## A search over the pressure for a chosen mean nearest-neighbour distance of Zn2SeS (P3m1)

We determine, through calculations with PBEsol in GPAW 26.7.0, the pressure at which the mean nearest-neighbour distance of Zn2SeS (P3m1) equals 2.348 Å within 0.001 Å. Only the settings 0, 1, 2 and 3 GPa were available for the calculations, and any answer must be drawn from them.

Starting at 0 GPa, the calculation returns 2.358 Å.

The value so far was too high. Because pressure usually brings the atoms closer together, the next run used 1 GPa, which gave 2.348 Å. The result falls within the tolerance, which ends the search after two runs.